The following runs, performed with PBE+D3(BJ) in VASP 6.6.1, seek the biaxial strain in the (0001) plane that brings the in-plane stress of InTe (P-6m2) to 0.729 GPa, with a tolerance of 0.080 GPa. Calculations are available only at the following settings: -1.5, -0.75, +0.75 and +1.5 %.

The search begins at −0.75 %, where the result is −0.460 GPa. So far the result is too low. It is known that more stretching needs more tensile stress. The search therefore moves to +1.5 %, which yields 0.695 GPa. The result is within the tolerance, so no further run is needed. In total, two runs were made.